To find a crystal among 14 films that contain tin with a surface energy of 2.0 J/m² (within 0.1 J/m²), I calculated candidates one at a time using rigid-ion Morse in LAMMPS. For each candidate, the mean nearest-neighbour distance is available from earlier calculations:

| candidate | crystal structure | film | mean nearest-neighbour distance (Å) |
|---|---|---|---|
| Mg2SnO4(100) | Pbam | 13.0 Å | 2.002 |
| Ti2GeSnO8(001) | Immm | 9.8 Å | 1.881 |
| ZrSnO4(001) | I4_1/amd | 5.2 Å | 1.946 |
| MgSnO3(001) | C2/m | 18.1 Å | 1.978 |
| Zn2SnO4(010) | Pbam | 9.7 Å | 1.951 |
| SrSnO3(001) | Pnma | 5.8 Å | 2.075 |
| SiGeSn2O8(010) | Cmm2 | 9.6 Å | 1.828 |
| SnO2(110) | I4_1/amd | 4.3 Å | 1.935 |
| Ba2SnO4(001) | I4/mmm | 20.2 Å | 2.260 |
| Sr2ZrSnO6(100) | P4/mbm | 5.8 Å | 2.103 |
| ZnSnO3(001) | C2/m | 17.6 Å | 1.959 |
| Ca2SnO4(100) | Pbam | 5.7 Å | 2.103 |
| Sr2TiSnO6(100) | P4/mbm | 11.3 Å | 2.052 |
| GeSnO4(100) | Pmn2_1 | 6.2 Å | 1.797 |

Earlier results for films that contain tin show that those with a larger mean nearest-neighbour distance mostly have a lower surface energy, which helps guide the choice.

1. The first candidate is ZnSnO3(001), and its surface energy comes out as 1.1 J/m².
2. With the last result too low, GeSnO4(100) follows (mean nearest-neighbour distance 1.797 Å, which is smaller), and it gives 2.0 J/m².

Close enough: this is the crystal that was wanted.